The pressure at which ZrSnPb2O6 (Amm2) reaches the wanted lattice parameter c

In this part we want to find the pressure at which the lattice parameter c of ZrSnPb2O6 (Amm2) reaches 5.784 Å, within 0.007 Å. To answer this we ran calculations with r2SCAN in GPAW. Our choice was restricted to the settings we could actually run, which were 0, 3, 6 and 9 GPa.

The run at 0 GPa comes out at 5.926 Å. Since pressure usually shortens the lattice parameters and our value was too high, it made sense to try 6 GPa next. That run gave 5.824 Å. Following a straight line through the two latest points, the target should be at roughly 8.4 GPa. At 9 GPa, the closest setting available, we get 5.781 Å. That is within the tolerance, so the search stops here.

All of the runs described so far are summarised in the table below, in the order in which they were made.

\begin{tabular}{lr}
\hline
pressure (GPa) & c (Å) \\
\hline
0 & 5.926 \\
6 & 5.824 \\
9 & 5.781 \\
\hline
\end{tabular}